**Finding the biaxial strain in the (001) plane that gives Cd3Te2Se (I-4m2) the wanted in-plane stress**

This memo describes a search for the biaxial strain in the (001) plane at which Cd3Te2Se (I-4m2) has an in-plane stress of -0.4 GPa, within 0.1 GPa. Each run is a calculation with bond-order in LAMMPS. Only the settings -1.6, -0.8, +0.8 and +1.6 % can be used for the calculations.

The search begins at -1.6 %. The result is -0.8 GPa.

So far the result is too low. It is known that more stretching needs more tensile stress, and this points to -0.8 % as the next setting. That run gives -0.4 GPa. That result is close enough to -0.4 GPa, and the search stops.